This section looks for the biaxial strain in the (001) plane that brings the strain normal to the plane of MgF2 (rutile) to -0.7 % within 0.1 %. Each run is an LDA calculation in SIESTA. The settings we are able to run are -2, -1, +1 and +2 %, and no others.

Our starting point is -1 %, with a result of 0.7 %. It helps to remember that a crystal that is stretched in a plane usually gets thinner across it. Our value is too high, so +1 % is the next setting on the right side, and it gives -0.7 %. The result lies within the tolerance, which completes the search.